We sought the biaxial strain in the (001) plane at which the strain normal to the plane of HgCdSe2 (P-4m2) reaches 1.5 %, within 0.2 %, using SevenNet-l3i5+D3(BJ) calculations in SevenNet 0.13.0. Runs can be carried out only at -1, -0.5, +0.5 and +1 %, with no intermediate settings.

At -0.5 %, the initial run returns 0.8 %.

So far the value is too low. It is known that a crystal that is stretched in a plane usually gets thinner across it, and the search therefore continues with -1 %, for which we obtain 1.6 %.

This value is within the tolerance, so the search ends after two runs.